**Share of Zn replaced by Cu needed to reach a target Poisson's ratio for Mg2Zn3CdO6 (Cm)**

Goal: find the share of Zn replaced by Cu at which Mg2Zn3CdO6 (Cm) has a Poisson's ratio of 0.397 within 0.002, using MACE-MPA-0 calculations in MACE 0.3.16. Runs are possible only at 0, 33.3, 66.7 and 100 %.

First run: 33.3 %, giving 0.372.

Since the value is too low and a single run cannot tell the direction, 0 % is tried next, giving 0.360.

That step went the wrong way, so 100 %, on the other side, is next. It gives 0.397.

The target of 0.397 is met within the tolerance, and the search is complete after three runs.